# Picking a crystal from crystals of space group I-42d by its band gap

Which of 11 crystals of space group I-42d has a band gap of 1.593 eV, within 0.100 eV? We calculate the band gap one candidate at a time with PBEsol in the unnamed plane-wave code. For each candidate, the volume per atom from earlier calculations is listed here.

```
candidate   volume per atom (Å³)
Ga2SiS                     21.32
In2SnTe                    35.87
CdPbAs2                    29.45
HfGe2N4                    11.51
ScAlN2                     12.24
GaAuSe2                    24.16
Hf2AlPt2Sb                 20.19
AlAuS2                     20.41
GeS2                       23.47
Mg2SeS                     24.29
LiBS2                      14.47
```

Earlier results for crystals of space group I-42d show that those with a larger volume per atom mostly have a smaller band gap. We use this to guide the choice.

1. The first candidate is GaAuSe2, with a band gap of 0.000 eV.
2. That's too low, so next is a crystal with a smaller volume per atom: ScAlN2, at 12.24 Å³. It gives 2.636 eV.
3. The linear estimate from the last two results points to a volume per atom near 16.96 Å³. The nearest remaining crystal is LiBS2 (14.47 Å³), which gives 2.210 eV.
4. From the last two results, a linear estimate places the target at a volume per atom of about 17.70 Å³. Among the candidates left, Hf2AlPt2Sb with 20.19 Å³ is nearest. It gives 1.014 eV.

The search ends here without a match. Going by the results so far and the rule that guided the search, the crystal we want should have a volume per atom between 14.47 Å³ and 20.19 Å³, but none of the untried candidates falls in that range. The closest result came from Hf2AlPt2Sb, at 1.014 eV.